### Searching crystals that contain potassium for a given formation energy

The aim is a crystal with a formation energy of -1.63 eV/atom, within 0.09 eV/atom, chosen from 9 crystals that contain potassium. Candidates are calculated one by one with SCAN in GPAW 26.7.0. Each candidate comes with a known mean atomic mass, given in this table.

| candidate | structure | mean atomic mass (u) |
|---|---|---|
| K2SiF6 | Fm-3m | 24.47 |
| KPbBr3 | cubic perovskite | 97.20 |
| CsKNiF6 | F-43m | 38.30 |
| KW3 | Fm-3m | 147.65 |
| KSr2AsBr2 | P-6m2 | 74.84 |
| KNaSe | half-Heusler | 47.02 |
| KAu5 | P6/mmm | 170.66 |
| KGaS2 | I-42d | 43.24 |
| CsKPdF6 | F-43m | 43.60 |

I rely on a pattern seen earlier for crystals that contain potassium: those with a higher mean atomic mass mostly show a higher formation energy.

1. For KW3, the first candidate, I find 1.88 eV/atom.
2. The result is too high. The next candidate should have a lower mean atomic mass, so I take K2SiF6, with 24.47 u, and obtain -3.38 eV/atom.
3. A straight line through the last two results puts the target at a mean atomic mass of about 65.45 u. Of the crystals left, KSr2AsBr2 comes nearest, at 74.84 u, and it gives -1.83 eV/atom.
4. From a linear estimate based on the last two results, the target should lie near a mean atomic mass of 81.34 u. The closest remaining candidate is KPbBr3 (97.20 u). It gives -1.41 eV/atom.

I was aiming for -1.63 eV/atom. By the guiding rule and what I have computed, the mean atomic mass of the crystal I am after should lie between 74.84 u and 97.20 u. None of the remaining candidates sits in that interval, so I end the search. The closest was KSr2AsBr2, at -1.83 eV/atom.